Calculations with MACE-MPA-0 in MACE, done for one candidate at a time, are used to find which of 17 crystals that contain platinum has a bulk modulus of 175.9 GPa, within 5.0 GPa. The table below lists the formation energy of each candidate, taken from earlier calculations.

| candidate | formation energy (eV/atom) |
|---|---|
| LaAlPt2Si (P4/nmm) | -1.1168 |
| NiPtRu2Si4 (Pm) | -0.6342 |
| Fe2CoNi4Pt (Pmm2) | -0.1082 |
| PdPt2IrSi4 (Pm) | -0.6752 |
| Mn5Co3Pt2 (P4/mmm) | -0.1857 |
| Hf4NiPt3Ge4 (R3m) | -0.8993 |
| Pd2PtIrSi2Ge2 (Pm) | -0.5245 |
| AlCuPt6 (P4/mmm) | -0.3914 |
| Al6Pt5Ru (C2/m) | -0.9387 |
| Co2PtSi6 (P-3m1) | -0.4679 |
| ScNiPtSi2 (I4mm) | -0.7713 |
| CoPt2RuSi8 (P4mm) | -0.3964 |
| TiCo2PtSi4 (Pm) | -0.5208 |
| LiMgPtSn (F-43m) | -0.6692 |
| Eu2Al5GaPt2 (Amm2) | -0.7854 |
| Sr3CaPtO6 (R-3c) | -2.4610 |
| Fe3Ni3Pt2 (P4mm) | -0.1350 |

In earlier results for crystals that contain platinum, those with a higher formation energy were mostly the ones with a higher bulk modulus. This is used to pick the next candidate.

First comes TiCo2PtSi4, whose bulk modulus comes out as 154.1 GPa. For Mn5Co3Pt2, chosen for its higher formation energy of -0.1857 eV/atom after a result that was too low, the calculation gives 184.3 GPa. The last two results, joined by a straight line, point to a formation energy of about -0.2789 eV/atom. Taking AlCuPt6 (-0.3914 eV/atom), the closest remaining, gives 217.9 GPa. Contrary to the rule of thumb, the result for AlCuPt6 is further from the target. The formation energy alone does not settle the matter, and the search proceeds. With the value above the target, Co2PtSi6 is tried next for its lower formation energy of -0.4679 eV/atom. The result is 173.0 GPa. Since the result falls within the tolerance of the target, this crystal is the answer and the search ends.